The aim here is to find the biaxial strain in the (11-20) plane at which BP (wurtzite) attains a mean nearest-neighbour distance of 1.962 Å, to within 0.002 Å. The mean nearest-neighbour distance is computed with GFN1-xTB in tblite 0.8.0. No settings other than -3.6, -2.4, -1.2 and 0 % were considered in the runs.

The first run, at 0 %, gives 1.979 Å. The current value is too high, and the physics offers a clear guide here: stretching a crystal usually moves its atoms apart. Following this, the search turns to −1.2 %, where the value is 1.962 Å. That result is close enough to the target, so no further runs are needed. In total the search took two runs.